**Selecting crystals that contain tin by their formation energy**

We sought the crystal among 12 crystals that contain tin whose formation energy is -2.162 eV/atom, within 0.100 eV/atom. The formation energy was calculated for one candidate at a time with PBEsol in CP2K.

Previous calculations give the volume per atom of all candidates. They are summarised in the table that follows.

\begin{tabular}{lrr}
\hline
candidate & structure & volume per atom (Å³) \\
\hline
SnSiO4 & Cc & 15.97 \\
GeSnTe2 & P4/mmm & 29.50 \\
Al3Sn & I4/mmm & 19.74 \\
SrSnO3 & R-3c & 13.69 \\
HfSnC2 & Cm & 16.12 \\
Sr2TiSnO6 & P4/mmm & 12.92 \\
SnPbSeS & R3m & 26.88 \\
GeSnTeSe & R3m & 27.32 \\
Sr4TiSnO8 & C2/m & 14.42 \\
GeSnN2 & Ima2 & 14.43 \\
ZrSnPb2O6 & P4mm & 14.38 \\
Ba2TiSnO6 & Fm-3m & 13.69 \\
\hline
\end{tabular}

Earlier results for crystals that contain tin show that those with a larger volume per atom mostly have a higher formation energy. This trend guides the choice of candidates. The first calculation, for Al3Sn, gave 0.171 eV/atom. With the result above the target, we turned to Sr2TiSnO6, whose volume per atom of 12.92 Å³ is smaller. It yielded -2.689 eV/atom. The last two results define a straight line that reaches the target at a volume per atom of about 14.18 Å³. The nearest remaining candidate, ZrSnPb2O6 with 14.38 Å³, gave -1.905 eV/atom. The value was too high. The next candidate, SrSnO3, has a smaller volume per atom of 13.69 Å³, and it gave -2.208 eV/atom. It is therefore the crystal that was looked for. The search required four runs.